### Finding a crystal with a chosen longitudinal speed of sound among crystals of space group Pm that contain selenium

Among 14 crystals of space group Pm that contain selenium, we search for one whose longitudinal speed of sound is 2.339 km/s within 0.080 km/s. The candidates are calculated one by one with PET-MAD-S 1.6, using UPET.

The table below gives the volume per atom for each candidate, taken from earlier calculations.

| candidate | volume per atom (Å³) |
|---|---|
| Cu2SeC2SN2 | 18.1 |
| Mg2Zn2TeSeS2 | 24.2 |
| Ga2In2SeS3 | 23.9 |
| InCuSeS | 22.8 |
| ZnCd3TeSe2S | 27.7 |
| Mg4Te2SeS | 28.7 |
| Zn4TeSe2S | 23.3 |
| Ga2Tl2SeS3 | 24.2 |
| Ge4Te3Se | 27.0 |
| Sn2Te2SeS | 29.6 |
| ZnHg3TeSe2S | 28.3 |
| Hf2Te3Se | 30.9 |
| ZnHg3Te2Se2 | 30.7 |
| Ga2Au2SeS3 | 19.2 |

In crystals of space group Pm that contain selenium, as earlier results show, the longitudinal speed of sound mostly decreases as the volume per atom becomes larger. This served as our guide in the search.

The search begins with ZnHg3TeSe2S. Its longitudinal speed of sound is 3.072 km/s.

To bring the value down, we take Hf2Te3Se, which has a larger volume per atom (30.9 Å³). This gives 2.295 km/s.

This crystal is the one the search was after. Finding it took two runs in total.